Question: at which biaxial strain in the (010) plane does the minimum direct gap of SrTi2PbO6 (Pmm2) reach 2.115 eV, within 0.010 eV? Answered by calculations with PBE in CP2K 2026.2. Structures: relaxed with PBEsol before these calculations. Runs can be made only at -2.25, -1.5, -0.75 and 0 %.

At -0.75 %, the first run gives 2.088 eV. Since the value is too low and one run cannot show the direction, the next run is at -1.5 %. It gives 2.033 eV. The last step went the wrong way, so 0 %, on the other side, is next. It gives 2.137 eV. Between -0.75 % and 0 % there is no further setting, and the target of 2.115 eV lies between their results. Neither result is within the tolerance. The best available is 0 %, which gives 2.137 eV. Interpolating linearly gives an estimate of about -0.34 % for the target.